Using GPAW with PBEsol, we search for the biaxial strain in its plane that brings the ionisation energy of AlCl3 (single layer) to 7.640 eV within 0.007 eV. Structures were relaxed beforehand with r2SCAN. Calculations are available only at -1, 0, +1 and +2 %.

At -1 %, the result is 7.547 eV. The first run, at an extreme setting, gave a value too low, so only settings on one side remain. 0 % is next and gives 7.592 eV. From a straight line through the last two points, the target lies near +1.1 %. The run at +1 %, closest to it, yields 7.636 eV. This is within tolerance of the target, and no further runs are needed.